The question here is which of 8 crystals of space group R-3m has a band gap of 2.030 eV, within 0.100 eV. The band gap is calculated with HSE06@PBE in GPAW, one candidate at a time. All crystal structures were first relaxed with PBE+D3(BJ), and the calculations were then done on those structures.

Before the search, we already know the mean atomic mass of each candidate, as listed below.

```
candidate  mean atomic mass (u)
CdI2                      122.1
Bi2S3                     102.8
CdPtBr6                    98.4
CdPtF6                     52.7
CdPtH6                     39.2
CdBr2                      90.7
CdCl2                      61.1
MgBr2                      61.4
```

The choice is guided by what earlier results show for crystals of space group R-3m: where the mean atomic mass is higher, the band gap is mostly smaller.

For the first candidate, CdCl2, the band gap comes out as 4.751 eV.

Since the result exceeds the target, the next choice is Bi2S3, whose mean atomic mass of 102.8 u is higher. It yields 1.050 eV.

A linear estimate from the last two results points to a mean atomic mass of about 91.8 u. The closest candidate left is CdBr2, at 90.7 u. It gives 3.796 eV.

From a linear estimate based on the last two results, the target should lie at a mean atomic mass of roughly 98.5 u. We take CdPtBr6, whose mean atomic mass of 98.4 u is nearest, and get 2.019 eV.

This crystal is the one the search was for. It took four runs to find it.